**Pressure at which HfTiO4 (Pmmn) attains the wanted lattice parameter b**

At which pressure does the lattice parameter b of HfTiO4 (Pmmn) come to 3.4829 Å, within 0.0020 Å? This is answered by optB88-vdW calculations carried out in SIESTA 5.4.2. Calculations can be carried out only at 0, 2, 4 and 8 GPa.

At 4 GPa, a value of 3.5030 Å is obtained. It is known that pressure usually shortens the lattice parameters. With the current value too high, 8 GPa was therefore chosen next, and 3.4840 Å was obtained. The result at 8 GPa, 3.4840 Å, meets the target of 3.4829 Å. Two runs were needed in total.